Which of 11 lead-doped crystals has a substitution energy of 2.349 eV, within 0.080 eV? The substitution energy is calculated for one candidate at a time, with LDA in VASP. We start from earlier calculations. They give the following distance to the site's neighbours for the candidates.

```
candidate,crystal structure,defect,mean distance to neighbours (Å)
Al3AsP2,Imm2,"Pb-doped, cell of 30 atoms",2.6781
SrSi2,P4_132,"Pb-doped, cell of 24 atoms",2.6809
Zr4CdSnC2,P-6m2,"Pb-doped, cell of 32 atoms",3.1992
LuScO3,P3m1,"Pb-doped, cell of 30 atoms",2.2326
InAlSb2,R3m,"Pb-doped, cell of 28 atoms",2.9503
TiMnIn2O6,P-6m2,"Pb-doped, cell of 30 atoms",2.4897
GaIn2N3,P3m1,"Pb-doped, cell of 36 atoms",2.2772
GaInN2,P3m1,"Pb-doped, cell of 36 atoms",2.1849
Al10WMo,P312,"Pb-doped, cell of 36 atoms",2.8544
Ta3Nb2,C2/m,"Pb-doped, cell of 25 atoms",2.9308
Ca3Rh4Sn13,Pm-3n,"Pb-doped, cell of 40 atoms",3.3332
```

A rule from earlier results applies to lead-doped crystals. Those with a larger distance to the site's neighbours mostly have a lower substitution energy. So the distance to the site's neighbours guides the choice.

1. For Pb-doped Al10WMo, the first candidate, the calculation gives 2.092 eV.
2. That is too low. So a crystal with a smaller distance to the site's neighbours comes next: Pb-doped SrSi2, whose distance to the site's neighbours is 2.6809 Å. It gives 0.932 eV.
3. For Pb-doped SrSi2, the value went the wrong way. So distance to the site's neighbours alone does not decide the result. We continue. Being below the target, this calls for a candidate with a smaller distance to the site's neighbours. Pb-doped TiMnIn2O6, at 2.4897 Å, gives 0.548 eV.
4. The result for Pb-doped TiMnIn2O6 moved away from the target. The rule of thumb failed here. Distance to the site's neighbours is not all that counts. The search goes on. Since the value is too low, I chose Pb-doped GaInN2, with a distance to the site's neighbours of 2.1849 Å, which is smaller. The result is 2.284 eV.

It meets the tolerance. This crystal is the answer, found after four runs.